Which of 11 films with (100) faces has an ionisation energy of 6.8 eV, to within 0.1 eV? We calculate the ionisation energy with HSE06 in the unnamed plane-wave code, one candidate at a time. We did not relax the structures with the same method: that step had already been done with PBEsol.

Below is the band gap of each candidate, taken from earlier calculations.

\begin{tabular}{lrrr}
\hline
candidate & crystal structure & film & band gap (eV) \\
\hline
SrCaTi2O6(100) & I-42m & 10.8 Å & 4.2 \\
Sr2Ca2Bi2O(100) & Imm2 & 9.6 Å & 0.6 \\
SrO2(100) & – & 10 Å, O at the surface & 4.0 \\
Li2VAlO4(100) & Pmmn & 10.1 Å & 3.0 \\
Ba2Cu2O3(100) & – & 13 Å, Ba at the surface & 3.3 \\
MgTe3(100) & P-42\_1m & 3.9 Å & 1.6 \\
Sn2Pb3Te4Se(100) & I4mm & 8.9 Å & 0.8 \\
Na3LiAgBr2Cl3(100) & Imm2 & 7.9 Å & 4.0 \\
ZnBeGeSnP4(100) & I-4 & 13.5 Å & 0.5 \\
NbAlO4(100) & P2\_1 & 4.9 Å & 4.5 \\
Sr2ZrHfO6(100) & I4/m & 8.6 Å & 5.1 \\
\hline
\end{tabular}

To choose the next candidate, we use a trend seen in earlier results for films with (100) faces: where the band gap is larger, the ionisation energy is mostly higher as well.

Starting with SrO2(100), we obtain 5.1 eV.

Too low, then, and so the next candidate should have a larger band gap. We take Sr2ZrHfO6(100) (5.1 eV) and find 6.8 eV.

This crystal meets the requirement, which completes the search.